## Selecting from crystals that contain molybdenum by density of states near the Fermi level

We calculate the density of states near the Fermi level of 15 crystals that contain molybdenum one after another, with PBEsol in VASP 6.6.1, until one lands within 0.040 states/eV per atom of 0.628 states/eV per atom.

Earlier calculations give the mean nearest-neighbour distance of each candidate:

| candidate | mean nearest-neighbour distance (Å) |
|---|---|
| HfNbRu2Mo4 (P4/mmm) | 2.72 |
| Co2IrMo (P4/mmm) | 2.58 |
| MnMoAsP (P3m1) | 2.36 |
| TaWMo (Amm2) | 2.74 |
| Ti2TaMo3 (P4/mmm) | 2.73 |
| ScVMo2 (P2/m) | 2.65 |
| BaMoO3 (cubic perovskite) | 2.18 |
| Co2MoB4 (Immm) | 1.92 |
| AlMoB3 (Cm) | 1.97 |
| VMoC (R3m) | 2.04 |
| PtRhMo2 (P3m1) | 2.71 |
| AgIrWMo (Pmm2) | 2.75 |
| Ru2Mo3N5 (P-6m2) | 2.09 |
| Na2TiMoO6 (P4/mmm) | 2.03 |
| AgMo3 (Pm-3n) | 2.57 |

Earlier results for crystals that contain molybdenum show a trend: the mean nearest-neighbour distances and densities of states near the Fermi level mostly rise together. This trend steers the choice of the next candidate.

We start with BaMoO3. Its density of states near the Fermi level comes out as 0.368 states/eV per atom.

The result falls short of the target. We move to a larger mean nearest-neighbour distance and pick MnMoAsP (2.36 Å), which gives 0.594 states/eV per atom.

The value falls within the tolerance, which makes this the crystal the search looks for.